The goal is to find, among 10 crystals that contain molybdenum, a crystal whose Young's modulus is 202.6 GPa to within 6.0 GPa. The Young's modulus was computed with PBE in the unnamed plane-wave code, candidate by candidate. These are the volume per atom values from earlier calculations, one per candidate:

| candidate | structure | volume per atom (Å³) |
|---|---|---|
| Al5Mo | P6_322 | 15.47 |
| MoN | NiAs type | 10.06 |
| TaWMo2 | Cmm2 | 16.41 |
| NbMo | Cmmm | 16.80 |
| W2MoSn6 | C222 | 19.91 |
| WMoO6 | P2_1/m | 14.49 |
| Nb2V2WMo | C2/m | 16.34 |
| TiMo | Cmmm | 15.96 |
| Co6MoSi6 | P6/mmm | 11.64 |
| Nb2NiWMo4 | P4/mmm | 15.85 |

Earlier results for crystals that contain molybdenum show that a larger volume per atom mostly goes with a lower Young's modulus, so that's a useful guide for picking the next candidate.

Al5Mo comes first, at 227.2 GPa. That's too high, so next is a crystal with a larger volume per atom: TaWMo2, at 16.41 Å³. It gives 297.4 GPa. TaWMo2 went in the opposite direction to what the volume per atom suggested, so the volume per atom is only a rough guide. Since the result is above the target, I picked a crystal with a larger volume per atom, W2MoSn6 with 19.91 Å³, and got 174.3 GPa. Too low means going to a smaller volume per atom. For NbMo (volume per atom 16.80 Å³) the result is 198.7 GPa. This crystal fits 202.6 GPa, which means the search is over after four runs.